Adjustment of pressure toward a set lattice parameter c for Lu (hcp)

The target was a lattice parameter c of 5.4393 Å for Lu (hcp), within 0.0100 Å, reached by varying the pressure. The calculations used PET-MAD-S 1.6 in UPET 0.3.1. Runs were possible only at 0, 2, 4 and 8 GPa.

The search started at 0 GPa, which gave 5.5333 Å.

The value so far was too high. Since pressure usually shortens the lattice parameters, the next run used 4 GPa, which gave 5.3681 Å.

The last two results, joined by a straight line, pointed to about 2.3 GPa. The nearest setting was 2 GPa, which gave 5.4451 Å.

This was within the tolerance, and the search for 5.4393 Å ended after three runs.